This section determines the pressure required for Ga3InTeSe3 (P3m1) to reach a density of 5.5 g/cm³ within 0.1 g/cm³. All runs were performed in the unnamed plane-wave code at the PBE+D3(BJ) level. Of all conceivable settings, runs are possible only at 0, 1.5, 3 and 6 GPa.

The first run, at 3 GPa, gave 5.8 g/cm³.

It is known that pressure raises the density. Because the current value is too high, 1.5 GPa was chosen next, and it yielded 5.5 g/cm³. The required value of 5.5 g/cm³ is reproduced within the tolerance. No further settings were tried.